This search asks which share of Cd replaced by Zn gives CdS (zinc blende) a band gap of 1.738 eV, within 0.050 eV. The calculations are done with PBEsol in GPAW. Runs can be done at 0, 25, 50, 75 and 100 %, but not at any setting in between or beyond.

The first run, at 0 %, gives 1.001 eV. The first run used the setting at one end of the range, and its value came out too low. That leaves only settings on one side, so the next run uses 25 %. It gives 1.199 eV. From a straight line through the two latest results, the target should be reached at about 93 %. Running at 100 %, the nearest option, gives 2.079 eV. A straight line through the last two runs reaches the target at about 71 %. The nearest available setting is 75 %, which gives 1.715 eV. That falls close enough to 1.738 eV, and the search is done.

The table below lists every run described above, in the order in which they were made.

```
share replaced (%)	band gap (eV)
0	1.001
25	1.199
100	2.079
75	1.715
```